To determine the biaxial strain in the (0001) plane at which Li3SbS3 (R-3) attains a density of 2.815 g/cm³, within 0.008 g/cm³, a series of MACE-MPA-0 calculations was carried out in MACE 0.3.16. Only the settings -2, -1, 0, +1 and +2 % can be examined, as the runs are restricted to these values.

At 0 %, the initial run yields 2.733 g/cm³. It is known that stretching a crystal usually lowers its density. As the result so far was too low, the search continued with -1 %, yielding 2.775 g/cm³.

The straight line connecting the two latest results crosses the target at about -2.0 %, and the nearest available choice, -2 %, gives 2.818 g/cm³. This lies within the tolerance, and the search ended there.